At which share of Ge replaced by Sn does Si2Ge (I-4m2) have a lattice parameter c of 16.910 Å? We accept a deviation of 0.050 Å. The calculations use PET-OMAD-S in UPET 0.3.1. The available settings are 0, 25, 50, 75 and 100 %. No other values can be used.

Run 1 is at 25 %. We get 16.712 Å.

The result is below the target. To find the direction, we run at 50 %. This gives 16.904 Å.

This is within the tolerance, so the search ends.